# Determination of the pressure at which GaAs (zinc blende) attains a specified density

The density of GaAs (zinc blende) is to be brought to 6.43 g/cm³, within 0.06 g/cm³, by adjusting the pressure. Each run is a PBE calculation in the unnamed code. Only the settings -1, 0, 0.9, 2.1, 9, 15, 22.5 and 30 GPa may be used for the runs.

The initial run is made at 0 GPa and gives 5.07 g/cm³.
The last value was too low, and pressure raises the density. Accordingly, 0.9 GPa is tried next and yields 5.14 g/cm³.
The straight line through the two most recent results meets the target at about 17.49 GPa. The nearest possible setting is 15 GPa, and it gives 5.99 g/cm³.
Drawing a straight line through the two latest results gives roughly 22.30 GPa. The run is made at 22.5 GPa, the nearest available, and returns 6.32 g/cm³.
The last step went the right way but not far enough, so the next run is at 30 GPa, further on. It gives 6.61 g/cm³.
No available setting meets the target. Settings 22.5 GPa and 30 GPa are adjacent and bracket 6.43 g/cm³, yet both miss it by more than the tolerance. The nearer result, 6.32 g/cm³, comes from 22.5 GPa, and a straight line between the two results crosses the target at roughly 25.34 GPa.